# Picking out a crystal of wanted substitution energy from magnesium-doped crystals that contain phosphorus

Target: a substitution energy of 0.86 eV, within 0.04 eV, from a pool of 9 magnesium-doped crystals that contain phosphorus. Each run covers one candidate, using PBE in VASP. From earlier calculations, the change in volume per atom of every candidate is already known:

```json
[
  {"candidate": "Li3PO4", "crystal structure": "Pmn2_1", "defect": "Mg-doped, cell of 32 atoms", "change in volume (%)": 3.9},
  {"candidate": "Al7As4P3", "crystal structure": "C2", "defect": "Mg-doped, cell of 28 atoms", "change in volume (%)": 1.2},
  {"candidate": "In4SbAsP2", "crystal structure": "R3m", "defect": "Mg-doped, cell of 32 atoms", "change in volume (%)": -0.8},
  {"candidate": "GaIn2P3", "crystal structure": "P3m1", "defect": "Mg-doped, cell of 24 atoms", "change in volume (%)": -0.8},
  {"candidate": "K2NaInP2", "crystal structure": "C2/c", "defect": "Mg-doped, cell of 24 atoms", "change in volume (%)": -1.1},
  {"candidate": "GaIn2As2P", "crystal structure": "P3m1", "defect": "Mg-doped, cell of 24 atoms", "change in volume (%)": -1.3},
  {"candidate": "Al3As2P", "crystal structure": "Cm", "defect": "Mg-doped, cell of 36 atoms", "change in volume (%)": 0.9},
  {"candidate": "Al7As5P2", "crystal structure": "R3m", "defect": "Mg-doped, cell of 42 atoms", "change in volume (%)": 0.8},
  {"candidate": "In3Sb2P", "crystal structure": "P3m1", "defect": "Mg-doped, cell of 24 atoms", "change in volume (%)": -1.1}
]
```

The choice is guided by earlier results for magnesium-doped crystals that contain phosphorus: where the change in volume per atom is larger, the substitution energy is mostly higher as well. The first candidate is Mg-doped In3Sb2P, with a substitution energy of -0.08 eV. Since the result falls short, the next pick has a larger change in volume per atom: Mg-doped Al7As5P2 at 0.8 %, yielding 0.84 eV. Here the search ends, since this is the crystal that was looked for.